**Finding the biaxial strain in the (001) plane at which ZrHf2TiO8 (Pmm2) reaches the wanted band gap**

At which biaxial strain in the (001) plane does the band gap of ZrHf2TiO8 (Pmm2) come to 3.488 eV, within 0.010 eV? We answer this with PBE calculations in VASP 6.6.1. Only the settings -2, -1, 0, +1 and +2 % are available for runs.

The first result, at 0 %, is 3.362 eV. The value is too low, but a single run cannot tell which way to move. At +2 % we get 3.255 eV. The last two runs, joined by a straight line, point to about -2.4 %. The nearest setting available is -2 %, which gives 3.482 eV. The result meets the target of 3.488 eV within tolerance, and the search is complete.